For Ni3Sn4 (C2/m), a mean nearest-neighbour distance of 2.500 Å is wanted, within 0.005 Å. The pressure that gives it is found from LDA calculations in CP2K. Available settings: 0, 5, 10, 15 and 20 GPa. No other settings can be run.

The search is started at 0 GPa. The result is 2.542 Å.
The present value is too high. The side to search is set by a known relation: pressure usually brings the atoms closer together. Accordingly 10 GPa is used. It yields 2.489 Å.
Between 0 GPa and 10 GPa, the target is crossed. Next, 5 GPa is chosen. The result is 2.513 Å.
No setting meets the tolerance. The target of 2.500 Å lies between the results of 5 GPa and 10 GPa, which are neighbours among the available settings. Neither result is close enough. The nearest is obtained with 10 GPa, at 2.489 Å. A straight line between the two results reaches the target at about 7.7 GPa.